This part records a search among 15 aluminium-doped crystals for a substitution energy of -0.8 eV, within 0.2 eV. Each candidate was calculated on its own with PBE in Quantum ESPRESSO 7.5.

For reference, this table shows the change in volume per atom of each candidate from earlier calculations.

| candidate | crystal structure | defect | change in volume (%) |
|---|---|---|---|
| HfGeO4 | Cmmm | Al-doped, cell of 24 atoms | -0.03 |
| InAs | zinc blende | Al-doped, cell of 32 atoms | -1.44 |
| Nb3Ge | Pm-3n | Al-doped, cell of 32 atoms | 0.22 |
| LaCu2Ge2 | I4/mmm | Al-doped, cell of 25 atoms | 0.37 |
| NiSi2 | fluorite | Al-doped, cell of 24 atoms | 0.11 |
| RhO2 | P4_2/mnm | Al-doped, cell of 24 atoms | -1.68 |
| LaIn5Ir | P4/mmm | Al-doped, cell of 28 atoms | -0.90 |
| Zn6SeS5 | P3m1 | Al-doped, cell of 36 atoms | 1.51 |
| SiO2 | I-42d | Al-doped, +1% biaxial strain in the (001) plane, cell of 24 atoms | 3.18 |
| Ru | fcc | Al-doped, cell of 27 atoms | 0.32 |
| KMgF3 | cubic perovskite | Al-doped, cell of 35 atoms | 2.02 |
| Zn3CdO4 | R3m | Al-doped, cell of 32 atoms | -0.52 |
| GeSiC2 | R3m | Al-doped, cell of 28 atoms | 0.91 |
| SiC | P6_3mc | Al-doped, cell of 32 atoms | 1.01 |
| WSi2 | I4/mmm | Al-doped, cell of 27 atoms | 0.57 |

Earlier results show that, among aluminium-doped crystals, a larger change in volume per atom mostly goes with a higher substitution energy. This guided which candidate I tried next.

I calculated Al-doped GeSiC2 first. The result was 0.2 eV. That is too high, so I moved to a crystal with a smaller change in volume per atom: Al-doped LaCu2Ge2, at 0.37 %. It gave 0.3 eV. The result for Al-doped LaCu2Ge2 moved away from the target, against the rule of thumb, so the change in volume per atom is not all that counts here. I carried on with the search regardless. To bring the value down, I turned to a crystal with a smaller change in volume per atom. That was Al-doped Zn3CdO4, at -0.52 %, which gave -3.2 eV. Following a straight line through the last two results leads to a change in volume per atom of about 0.09 %. I ran Al-doped NiSi2, the nearest remaining candidate at 0.11 %, and obtained -0.7 eV. With this result within the tolerance, the search is over after four runs, and this is the crystal I was after.